Among 15 films that contain zinc, one is sought whose ionisation energy equals 5.621 eV within 0.100 eV. The candidates are calculated one after the other with HSE06@PBE in GPAW. Before these calculations, the structures were relaxed with LDA. The values of band gap from earlier calculations are collected in the following table.

```
candidate	crystal structure	film	band gap (eV)
ZnHg2Te2S(010)	–	13 Å, S at the surface	0.918
LiZnSb(11-20)	P6_3mc	6.5 Å	0.749
Zn2TeSe(11-20)	P3m1	6.1 Å	2.932
Mg2ZnO3(100)	P2_1/m	5.1 Å	2.625
Mg4ZnO5(001)	Immm	22.1 Å	3.644
Zn3Hg3Cl2F10(100)	–	10 Å, Cl at the surface	2.001
ZnHg2Te2Se(010)	–	13 Å, Se at the surface	1.129
ZnCdSe2(11-20)	R3m	8.1 Å	2.552
MgZnF4(100)	Cmmm	12.9 Å	7.078
ZnGeN2(100)	Pna2_1	13.5 Å	2.419
ZnS(10-10)	P6_3mc	4.3 Å	1.869
MgZn2O3(11-20)	P3m1	9.6 Å	3.446
ZnCd2Sn3O9(0001)	–	15 Å, Zn at the surface	3.219
ZnTe(11-20)	wurtzite	8.5 Å	3.030
MgZn2S3(010)	Cm	17.2 Å	3.858
```

Since earlier results for films that contain zinc show that a larger band gap mostly accompanies a higher ionisation energy, this relation serves as a guide in choosing among the candidates.

For ZnHg2Te2Se(010), the first candidate, the calculation gives 5.359 eV. To raise the result, the search moves to a larger band gap: ZnS(10-10), with 1.869 eV, gives 5.603 eV. This crystal is therefore the one sought, and the search ends.